Among 16 crystals of four elements, we seek one whose formation energy is -3.141 eV/atom, within 0.100 eV/atom. Calculations with SevenNet-l3i5 in SevenNet 0.13.0 check the candidates one at a time. The mean nearest-neighbour distance of every candidate is already known from earlier calculations. Here they are.

| candidate | structure | mean nearest-neighbour distance (Å) |
|---|---|---|
| NaLaIrO4 | I4mm | 2.09 |
| KNaNb2O6 | R3m | 2.06 |
| AlGa2SbAs2 | Pmn2_1 | 2.52 |
| GaCuHg2S4 | Aem2 | 2.38 |
| FeCu2MoSb2 | P4mm | 2.68 |
| SrCaTi2O6 | Fm-3m | 2.12 |
| BaCaZr2O6 | Amm2 | 2.16 |
| AlGaSbP | R3m | 2.47 |
| MnFeNi3Pt3 | P4mm | 2.55 |
| SrHf2PbO6 | I-42m | 2.20 |
| Lu2Zn4CoPb4 | Pmm2 | 2.87 |
| Sr2TiSnO6 | P4/mbm | 2.13 |
| Cu3Pt3SnSb | Pmm2 | 2.66 |
| Mg2Zn2Se3S | Pm | 2.46 |
| Li2NbSbO6 | R-3 | 2.01 |
| LuMgAlO4 | I4mm | 1.87 |

Earlier results for crystals of four elements show a pattern. Those with a larger mean nearest-neighbour distance mostly have a higher formation energy. This guides the choice of the next candidate. The search begins with Lu2Zn4CoPb4. The calculation gives -0.122 eV/atom. Too high. SrHf2PbO6 has a smaller mean nearest-neighbour distance, namely 2.20 Å, so it comes next. It gives -2.979 eV/atom. A linear estimate points to a mean nearest-neighbour distance near 2.16 Å. The nearest remaining candidate is BaCaZr2O6, with 2.16 Å. Its result is -3.184 eV/atom. So the search has found its crystal. It took three runs.